Goal: a band gap of 2.831 eV (tolerance 0.070 eV) among 10 crystals that contain indium. Method: rSCAN in VASP, one candidate per run. I took the structures from an earlier relaxation at the PBE level. For every candidate, the mean atomic mass was known beforehand. It is listed below.

| candidate | structure | mean atomic mass (u) |
|---|---|---|
| In2AsP | R3m | 83.9 |
| YGa2InN4 | Pmm2 | 49.9 |
| AlIn3Cd2O8 | R-3m | 51.7 |
| In3SbAsP | Pm | 95.4 |
| InN | zinc blende | 64.4 |
| Mg3In2SiO8 | Cm | 32.8 |
| ZrInCN | P4/mmm | 58.0 |
| NaMn2InTe4 | I-42m | 94.8 |
| GaIn2Sb3 | C222_1 | 110.8 |
| ZnInAg6 | P4/mmm | 103.4 |

I guide the choice by a trend seen in earlier results for crystals that contain indium: those with a higher mean atomic mass mostly have a smaller band gap.

My first calculation was for ZnInAg6. It gave 0.000 eV. The result is below the target. Next came YGa2InN4, with a lower mean atomic mass of 49.9 u, which gave 0.386 eV. To bring the value up, I picked Mg3In2SiO8, with a lower mean atomic mass (32.8 u), and got 2.782 eV. For Mg3In2SiO8 I obtained 2.782 eV, which meets the target. In total I needed three runs.